This entry records a search for the pressure at which Zn3TeC (Pmmm) has a lattice parameter c of 6.16 Å, to within 0.01 Å. All runs use LDA in VASP 6.6.1. It should be recorded that runs were possible at 0, 4, 8 and 16 GPa and at no other settings.

The series began at 0 GPa, with a result of 6.46 Å.
Since the value so far is too high and pressure usually shortens the lattice parameters, the search continued with 8 GPa. This run gave 6.29 Å.
According to a linear estimate based on the last two runs, the target lies at about 14.1 GPa. The nearest possible setting is 16 GPa, and it gave 6.16 Å.
The target is thus met within the tolerance, and the search concludes.

All runs mentioned so far are summarised below, in the order they were made.

| pressure (GPa) | c (Å) |
|---|---|
| 0 | 6.46 |
| 8 | 6.29 |
| 16 | 6.16 |